Searching crystals that contain oxygen for a wanted minimum direct gap

Here we search 10 crystals that contain oxygen for one whose minimum direct gap comes to 11.4 eV within 0.3 eV. Calculations with DD-RSH-CAM in VASP 6.6.1 are run for one candidate at a time. Keep in mind that a different method, HSE06, was used to relax the crystal structures before these calculations were done. The mean atomic mass is already known for every candidate and is listed in the table below.

| candidate | mean atomic mass (u) |
|---|---|
| BaSnO3 (R-3) | 60.81 |
| BeO (P4_2/mnm) | 12.51 |
| CaNbNO2 (P4mm) | 35.80 |
| YVO4 (I4_1/amd) | 33.97 |
| BaNbNO2 (P4mm) | 55.25 |
| SnO2 (I-42d) | 50.24 |
| SrPb3O4 (I4mm) | 96.65 |
| PbTiO3 (P4mm) | 60.61 |
| HfO2 (P4_2/nmc) | 70.16 |
| SiO2 (P3_221) | 20.03 |

Earlier results for crystals that contain oxygen show that those with a higher mean atomic mass mostly have a smaller minimum direct gap. We used this to guide our choice of candidates. Our first choice is YVO4, with a calculated minimum direct gap of 6.1 eV. That is too low. The next candidate should have a lower mean atomic mass, so we choose BeO, with 12.51 u, and obtain 11.5 eV. We can stop here, since BeO, at 11.5 eV, is close enough to 11.4 eV. The search took two runs.